**Tuning NiSi (P2_13) to a chosen lattice parameter a by varying the share of Ni replaced by Al**

Using UPET with PET-OMat-S, we search for the share of Ni replaced by Al at which NiSi (P2_13) has a lattice parameter a of 4.74 Å, to within 0.01 Å. Runs can be done at 0, 6.25, 12.5 and 25 %, but not at any setting in between or beyond.

We start at 6.25 % and get 4.54 Å.

We are below the target, and with only one run we cannot say which way to go. Trying 25 % gives 4.73 Å.

This lies within the tolerance, and we stop here after two runs.